Which of the crystals of space group P3m1 has the minimum direct gap we need

The question was which of these 11 crystals of space group P3m1 reaches a minimum direct gap of 3.535 eV, give or take 0.070 eV. I worked through them one by one with PBEsol in PySCF. The atomic positions and cells were taken from a prior LDA relaxation.

These are the candidates, each with its known mean atomic mass:

\begin{tabular}{lr}
\hline
candidate & mean atomic mass (u) \\
\hline
InAlN2 & 42.45 \\
GaInN2 & 53.14 \\
Zn5HgTe6 & 107.76 \\
GaAl3N4 & 25.84 \\
ScAlInN3 & 38.13 \\
Cd2TeSe & 107.85 \\
Zn5HgSe6 & 83.44 \\
YInN2 & 57.94 \\
LuInN2 & 79.45 \\
ScInN2 & 46.95 \\
Zn5HgS6 & 59.99 \\
\hline
\end{tabular}

I chose with one rule in mind: for crystals of space group P3m1, earlier results show the mean atomic mass and the minimum direct gap mostly move in opposite directions, so a higher mean atomic mass points to a smaller minimum direct gap.

1. For ScAlInN3, my first calculation, I got 2.199 eV.
2. Too low. Next I took GaAl3N4, whose mean atomic mass is lower (25.84 u), and got 3.511 eV.

So this one fits, and I did not need to look further.